This search goes through 8 crystals of space group P4/mmm looking for a Debye temperature of 551.58 K (tolerance 20.00 K). Each candidate is calculated on its own, using SCAN in VASP. Each candidate's mean nearest-neighbour distance is known from previous calculations and listed below.

| candidate | mean nearest-neighbour distance (Å) |
|---|---|
| Ba2ZrSnO6 | 2.24 |
| SrZrAl2O6 | 1.98 |
| SnPb3Te3Se | 3.14 |
| CaZrAl2O6 | 1.96 |
| ZrAl2PbO6 | 1.98 |
| Ba2ZrPbO6 | 2.28 |
| MgZrAl2O6 | 1.95 |
| Pb2SeS | 3.03 |

For crystals of space group P4/mmm, past results show mean nearest-neighbour distance and Debye temperature mostly moving in opposite directions: a larger mean nearest-neighbour distance, a lower Debye temperature. That steers the search. First candidate: ZrAl2PbO6, with a Debye temperature of 669.99 K. Since the value exceeds the target, the next candidate is Ba2ZrSnO6, whose mean nearest-neighbour distance is larger at 2.24 Å. Its result is 538.26 K. This one fits 551.58 K within the tolerance, so the search ends here after two runs.